The band gap of Li2SiO3 (Cmc2_1) as a function of the biaxial strain in the (100) plane

This section asks which biaxial strain in the (100) plane gives Li2SiO3 (Cmc2_1) a band gap of 5.496 eV, within 0.007 eV. Each run is an LDA calculation in the unnamed code. Runs are only possible at the following settings: -2.4, -1.6, -0.8 and 0 %.

Our first run is at -2.4 % and gives 5.584 eV. With the first run already at an end of the range and its value too high, there was just one direction left to go. Moving that way to -1.6 % gave 5.544 eV. A linear estimate from the last two results puts the target near -0.64 %. We therefore run at -0.8 %, the closest available setting, and obtain 5.499 eV. The result falls within the tolerance, which completes the search in three runs.